Which of 9 crystals of space group R3m that contain lead has a mean nearest-neighbour distance of 2.513 Å, within 0.030 Å? To find out, we calculate the mean nearest-neighbour distance with PBE in VASP 6.6.1, one candidate at a time.

The mean atomic mass of every candidate is already known:

| candidate | mean atomic mass (u) |
|---|---|
| SiGePbC | 80 |
| ZrTiPb2O6 | 65 |
| SnPbBiP | 141 |
| Zn2Pb3SeS4 | 96 |
| Cd3PbTe2Se2 | 120 |
| Pd5SnPb | 123 |
| Hg3PbTe2Se2 | 153 |
| Pd5SiPb | 110 |
| Zn3PbTe2Se2 | 102 |

Past results for crystals of space group R3m that contain lead point the way, since a higher mean atomic mass in these crystals has mostly come with a larger mean nearest-neighbour distance.

Our first calculation, for Cd3PbTe2Se2, gives 2.970 Å. That is too high, so the next pick has a lower mean atomic mass: SiGePbC, at 80 u. It gives 2.132 Å. Drawing a straight line through the last two points suggests a mean atomic mass of roughly 98 u. The nearest remaining candidate is Zn2Pb3SeS4 (96 u), which gives 2.556 Å. After three runs, the search comes up empty. Going by the results so far and the rule that guided the search, the crystal we want should have a mean atomic mass between 80 u and 96 u, yet none of the remaining candidates falls in that window. The closest result was that of Zn2Pb3SeS4, at 2.556 Å.